The task is to find, among 11 crystals that contain ruthenium, one whose density of states near the Fermi level is 0.244 states/eV per atom to within 0.050 states/eV per atom. Each candidate is calculated separately with optB86b-vdW in VASP. The following table gives the known mean atomic mass for each candidate.

```
candidate,structure,mean atomic mass (u)
NbRu,CsCl type,96.99
ZrRu3C,Pm-3m,81.29
CoRuSi4,R-3m,45.39
Ta2CoRu,P4/mmm,130.48
Sc4Al3Ru,Im-3m,45.23
Al2Ru,antifluorite,51.68
CoRu2,Fmmm,87.02
Ni2RuSi6,Immm,43.00
LaRu3Si2,P6/mmm,83.05
Ba2TiRuO6,Fm-3m,51.96
Ru3SnC,Pm-3m,86.79
```

Earlier results for crystals that contain ruthenium show that those with a higher mean atomic mass mostly have a higher density of states near the Fermi level. This guides the choice.

We begin with Al2Ru. Its density of states near the Fermi level comes out as 0.410 states/eV per atom. Since the value is too high, we choose Ni2RuSi6, whose mean atomic mass is lower, at 43.00 u. Its result is 0.242 states/eV per atom. So Ni2RuSi6 is the crystal we were looking for. Its value of 0.242 states/eV per atom meets the target after two runs.